The aim was to find the biaxial strain in the (0001) plane for which the band gap of Cs2ZrI3Br3 (R3m) equals 2.02 eV within 0.01 eV. All runs used PBEsol in SIESTA. These calculations were performed on structures relaxed earlier with r2SCAN. Calculations are available only at the following settings: 0, +1, +2 and +3 %.

The first setting, +2 %, gives a value of 1.99 eV.

This is too low, and since the direction of change is not yet known, a second run was made at +3 %. It gives 2.02 eV. The tolerance is thus satisfied, and the search terminates after two runs.